### A target effective electron mass among crystals that contain scandium

We are looking among 11 crystals that contain scandium for one with an effective electron mass of 1.804 mₑ, give or take 0.080 mₑ. Each candidate is calculated separately with LDA in VASP. Earlier calculations give the minimum direct gap of each candidate. The table below lists them.

| candidate | minimum direct gap (eV) |
|---|---|
| LuSc2BiO6 (P4/mmm) | 1.331 |
| ScAl4GaN6 (P3m1) | 2.970 |
| Sc2AlIn2N5 (R3m) | 1.456 |
| ScSbTeSe2 (R3m) | 0.595 |
| Sc4ZrHfSi2O14 (Cm) | 4.622 |
| ScGaO3 (R32) | 4.084 |
| ScAl2GaN4 (P3m1) | 2.905 |
| La3ScO6 (Cm) | 3.594 |
| Sc2CdS4 (spinel) | 0.657 |
| YSc3InN5 (Cm) | 1.225 |
| ScAlO3 (R32) | 4.460 |

Earlier results for crystals that contain scandium show that those with a larger minimum direct gap mostly have a larger effective electron mass. We use this to choose the next candidate.

Starting with ScGaO3, we get 0.485 mₑ. Too low. We move to a larger minimum direct gap and take Sc4ZrHfSi2O14, with 4.622 eV, which gives 2.198 mₑ. A linear estimate through the last two points suggests a minimum direct gap near 4.498 eV. ScAlO3, with 4.460 eV, is the nearest candidate left, and it gives 1.783 mₑ. That is close enough to 1.804 mₑ. This crystal is the answer, and the search took three runs.